Task: find which of 17 crystals of three elements has an elastic constant C11 of 416 GPa, within 20 GPa. Elastic constant C11 is calculated one candidate at a time with GFN1-xTB in tblite. Earlier calculations give the mean nearest-neighbour distance for each candidate:

| candidate | mean nearest-neighbour distance (Å) |
|---|---|
| GaIn6P7 (R3m) | 2.5447 |
| Ge4SnC3 (P3m1) | 1.9797 |
| Ga3AlAs4 (P-4m2) | 2.4685 |
| NbW3S8 (P-6m2) | 2.4212 |
| HfTi3S8 (P-4m2) | 2.4720 |
| SiGe2Sn3 (P3m1) | 2.6236 |
| TaSi5C6 (P3m1) | 1.9385 |
| NaCdC12 (P6/mmm) | 1.6676 |
| TaW3S8 (P-6m2) | 2.4241 |
| In3As2P (I-4m2) | 2.6070 |
| Ga2AsP (P3m1) | 2.4551 |
| CuAg3Cl4 (R-3m) | 2.7014 |
| Si5SnN8 (R-3m) | 1.8479 |
| Cu2HgI4 (I-42m) | 2.7053 |
| B6As5N (P31m) | 1.8523 |
| NaAg3Cl4 (P-43m) | 2.5648 |
| Si4Ge3Sn5 (P3m1) | 2.5247 |

In earlier results for crystals of three elements, the mean nearest-neighbour distance and the elastic constant C11 mostly move in opposite directions. A candidate with a larger mean nearest-neighbour distance is therefore expected to have a lower elastic constant C11. NbW3S8 is calculated first and gives 180 GPa. To raise the value, Ge4SnC3 (mean nearest-neighbour distance 1.9797 Å, so smaller) is tried: 162 GPa. The result for Ge4SnC3 moved away from the target, against the rule of thumb. Mean nearest-neighbour distance is not the only factor. To raise the value, Si5SnN8 (mean nearest-neighbour distance 1.8479 Å, so smaller) is tried: 450 GPa. From a straight line through the last two points, the target lies at a mean nearest-neighbour distance of roughly 1.8635 Å. B6As5N, with 1.8523 Å, comes closest and gives 405 GPa. The result lies within the tolerance, so the search stops at this crystal.